### A target volume per atom sought within crystals of space group P-1

From a set of 13 crystals of space group P-1, a crystal with a volume per atom of 20.77 Å³ (tolerance 0.40 Å³) is sought. The calculations are carried out with r2SCAN+D3(BJ) in the unnamed plane-wave code, for one candidate at a time. The values of the mean atomic mass, known beforehand for all candidates, are given in the table below.

```
candidate         mean atomic mass (u)
HgH14C14N2Cl2O                      15
C8NCl4                              19
H10C15O2                             8
H2C7S6                              19
HgH4C3I2N                           46
SnAs2H22C16Br6F2                    20
ZrHfTi2S8                           52
C4S3Cl4                             26
PH2SeC8F3                           18
P2H2C9S2Cl2                         18
PH20C20S12O4F6                      14
As2H2C9S2Cl2                        23
RuP3                                48
```

Previous results for crystals of space group P-1 suggest that the volume per atom is mostly larger when the mean atomic mass is higher, and the candidates are chosen accordingly.

Calculated first, PH2SeC8F3 gives a volume per atom of 12.67 Å³. This lies below the target. With its higher mean atomic mass of 52 u, ZrHfTi2S8 is calculated next and gives 20.84 Å³. ZrHfTi2S8 meets the target, with 20.84 Å³, after two runs.